Locating the isotropic strain at which Pt (fcc) reaches the wanted pressure

We look for the isotropic strain that gives Pt (fcc) a pressure of 29.2 GPa, to within 1.0 GPa, using PBEsol in the unnamed plane-wave code. The setup allows runs at -3, -2.5, -2, -1.5, -1, -0.5, +0.5, +1, +1.5, +2, +2.5 and +3 % and at no other settings.

First run at +1 %: -7.9 GPa. The current value is too low. Because compressing the lattice raises the pressure, the search continues with -2 % and gets 20.4 GPa.

Drawing a straight line through the last two points puts the target near -2.93 %. At -3 %, the nearest option, we obtain 33.3 GPa. From the last two runs a straight line gives roughly -2.68 %. We take -2.5 % as the nearest setting. Result: 26.6 GPa. The search ends here without a setting that fits. Results for -3 % and -2.5 % lie on either side of 29.2 GPa, and neither is close enough. Of the two, -2.5 % is closest, giving 26.6 GPa. Interpolating linearly between them gives about -2.69 %.